### Tuning the strain normal to the plane of Cu8SbAs3 (Amm2) through the biaxial strain in the (010) plane

The aim of this part of the work was to locate the biaxial strain in the (010) plane for which the strain normal to the plane of Cu8SbAs3 (Amm2) equals −1.1 % within a tolerance of 0.1 %. The calculations were carried out with PBE in VASP. Since runs are possible only at -1, -0.5, +0.5 and +1 %, the answer is restricted to these values.

The search started from +0.5 %, which gives a value of −0.6 %.

It is known that a crystal that is stretched in a plane usually gets thinner across it. As the current result was too high, this pointed to +1 % as the next setting, and the run there gave −1.1 %. The result is thus within the tolerance, and the search concluded after two runs in total.